### Which biaxial strain in its plane gives ZrSnS4 (single layer) the wanted mean nearest-neighbour distance

Using PBE in Quantum ESPRESSO, I searched for the biaxial strain in its plane at which ZrSnS4 (single layer) has a mean nearest-neighbour distance of 2.570 Å, to within 0.001 Å. The available runs cover -1, -0.5, 0, +0.5 and +1 % and nothing in between.

The first run, at 0 %, gives 2.574 Å.

With the value too high, I used what is known from physics: stretching a crystal usually moves its atoms apart. That pointed me to -1 %, and the run gave 2.566 Å.

A linear estimate gives about -0.50 %. The nearest available setting is -0.5 %, and there the value is 2.570 Å.

This lies close enough to the target of 2.570 Å, and I stopped after three runs.